Determination of the strain along [100] under uniaxial stress that yields a prescribed volume per atom in TaNb3P4 (C2)

At which strain along [100] under uniaxial stress does the volume per atom of TaNb3P4 (C2) come to 15.250 Å³, within 0.007 Å³? This is determined below with LDA in SIESTA. The settings considered here are restricted to -1.5, -1, -0.5 and 0 %.

An initial run is made at -1.5 % and results in 15.200 Å³. It is known that stretching a crystal usually gives it more volume. With the current value too low, the calculation was therefore repeated at -1 %, which yielded 15.237 Å³. The change was in the correct direction but insufficient. A run further on, at 0 %, yields 15.307 Å³. The results at -1 % and 0 % enclose the target. A run at -0.5 %, between the two, gives 15.271 Å³. None of the available settings reproduces 15.250 Å³ within the tolerance. It lies between the values for the adjacent settings -1 % and -0.5 %, of which -1 % is the closer, with 15.237 Å³. A straight line through both results reaches the target at approximately -0.81 %.